We want the strain along [0001] under uniaxial stress at which Al4InP5 (R3m) has a volume per atom of 21.76 Å³, give or take 0.02 Å³. The runs below use PBE in VASP 6.6.1. For this one, runs can be done at -3, -2, -1 and 0 % and nowhere in between.

Starting at -2 %, the run gives 21.64 Å³. At this point the result is too low. The physics helps here: stretching a crystal usually gives it more volume. So -1 % is the sensible next step, and it returns 21.76 Å³. The run at -1 % gives 21.76 Å³, which meets the target of 21.76 Å³. In all, that was two runs.